**Pressure required for a given volume per atom in Ba3ZrTi2O9 (Pmm2)**

The pressure at which Ba3ZrTi2O9 (Pmm2) attains a volume per atom of 13.549 Å³, within 0.030 Å³, is sought through calculations with r2SCAN in VASP. Values exist only at 0, 1.5, 3 and 6 GPa, with no intermediate settings.

Run one, at 0 GPa, gives 13.680 Å³. With the current value too high, the search moves to 3 GPa, because pressure lowers the volume per atom. This setting gives 13.409 Å³. A straight line through the last two runs reaches the target at about 1.5 GPa, and the nearest available setting, 1.5 GPa, gives 13.539 Å³. As this lies within the tolerance, no further runs are needed. The search took three runs.

The following table lists all runs in chronological order.

```
pressure (GPa)  volume per atom (Å³)
0                             13.680
3                             13.409
1.5                           13.539
```